Screening crystals of three elements for a wanted density

Goal: among 14 crystals of three elements, find one whose density is 9.603 g/cm³, allowing 0.300 g/cm³ either way. We run PET-OMAD-S in UPET 0.3.1 for one candidate at a time. The mean atomic mass is already known for every candidate, as listed below.

| candidate | mean atomic mass (u) |
|---|---|
| Ti4Al3Mo (Cm) | 46.0 |
| Sc7GaN8 (Cmmm) | 31.0 |
| HfV3C4 (Pm-3m) | 47.4 |
| Zr3VC4 (Cmmm) | 46.6 |
| MgCN2 (R-3m) | 16.1 |
| MgSiN2 (P3m1) | 20.1 |
| GePb4C (P3m1) | 152.2 |
| MgGa2O4 (Imma) | 32.5 |
| Si3GeC4 (R3m) | 25.6 |
| ZnGa2Se4 (I-4) | 74.4 |
| TaPbSe2 (P-6m2) | 136.5 |
| Ga3As2P (Pmn2_1) | 65.0 |
| Si2GeC3 (Imm2) | 27.5 |
| Y2H2C (P-3m1) | 38.4 |

Earlier results for crystals of three elements show that those with a higher mean atomic mass mostly have a higher density. We use that to pick the next candidate.

The first candidate is Y2H2C, and its density comes out as 4.706 g/cm³. Too low, so the next candidate should have a higher mean atomic mass. We take GePb4C (152.2 u) and get 9.506 g/cm³. This is close enough to the target of 9.603 g/cm³, so the search ends with this crystal after two runs.